## Finding the pressure that gives Na2O (antifluorite) a chosen band gap

For Na2O (antifluorite), the band gap depends on the pressure. The search seeks a band gap of 2.900 eV, within 0.020 eV. The calculations use GPAW 26.7.0 with r2SCAN. The possible settings are 0, 2.5, 5 and 7.5 GPa. Values between them were not calculated.

The first run, at 0 GPa, gives 2.577 eV. A result that is too low at an extreme setting leaves settings on one side only. The search therefore continued with 2.5 GPa. This run gave 2.755 eV. The last two runs define a straight line. It meets the target at about 4.5 GPa. The next run is at 5 GPa, the nearest setting. The result is 2.909 eV. The value is within the tolerance of the target, so the search stopped.